Finding the strain along [0001] under uniaxial stress that gives Bi2TeSe2 (R-3m) a chosen extinction coefficient at 589 nm

We want the strain along [0001] under uniaxial stress that brings the extinction coefficient at 589 nm of Bi2TeSe2 (R-3m) to 2.619, to within 0.020. Calculations with r2SCAN+D3(BJ) in VASP 6.6.1 are used to find it. Calculations are available only at the following settings: 0, +1.2, +2.4 and +3.6 %.

We start at 0 % and obtain 2.945. With the first result too high and the first setting already at the edge of the range, there is only one direction left to search. Running +2.4 % next gives 2.624. This meets the target within the tolerance, and the search is complete after two runs.